To find which of 9 crystals of space group C2 that contain sulfur came to a density of 2.27 g/cm³, within 0.10 g/cm³, candidates were calculated singly in UPET 0.3.1 with PET-OMat-S.

Below, the already known mean atomic mass is listed for every candidate.

```
candidate   mean atomic mass (u)
In2Cu2Se3S                    78
Cd2HgTeSeS                   111
Ga2Cu2Se3S                    67
NaCrP2S7                      33
Al2Cu2Se3S                    56
SiSn3S8                       53
Cs3RbGa4S8                    64
KMnP2S7                       35
In2SeS2                       75
```

The choice of candidates followed earlier results for crystals of space group C2 that contain sulfur, in which a higher mean atomic mass mostly came with a higher density. For the first candidate, SiSn3S8, the result was 3.16 g/cm³. Too high. The search moved to a lower mean atomic mass and chose KMnP2S7, at 35 u, which gave 2.31 g/cm³. The crystal therefore met the requirement, and the search stopped here.